The aim is to identify, among 10 crystals of three elements, one with an effective hole mass of 0.63 mₑ within 0.02 mₑ, and to this end the candidates are calculated one at a time with PBE+D3(BJ) in CP2K. For each of the candidates, the minimum direct gap is known from previous calculations, as summarised in the table that follows.

```
candidate,minimum direct gap (eV)
AlBAs2 (P-4m2),0.79
Ga2SeS (P6_3mc),1.16
LiSbO2 (R-3m),1.10
CaMg2Bi2 (P-3m1),0.60
Cs3LiGe4 (Pnma),1.04
Sr2SO (R-3m),2.82
Mg2SnSe3 (Immm),1.07
B4PN3 (Pmm2),1.43
LiAgS (half-Heusler),0.60
Ga8Se7S (P3m1),0.74
```

Previous results for crystals of three elements suggest a common trend: where the minimum direct gap is larger, the effective hole mass is mostly larger as well, and the search draws on this.

The first crystal calculated is LiAgS, which gives 0.30 mₑ. Since this is too low, a crystal with a larger minimum direct gap is taken next: B4PN3, with a minimum direct gap of 1.43 eV, which gives 0.45 mₑ. Because the value is below the target, Sr2SO is tried next, since its minimum direct gap of 2.82 eV is larger. It returns 0.62 mₑ. With this result, the crystal in question is identified as the one that was sought, after three runs in total.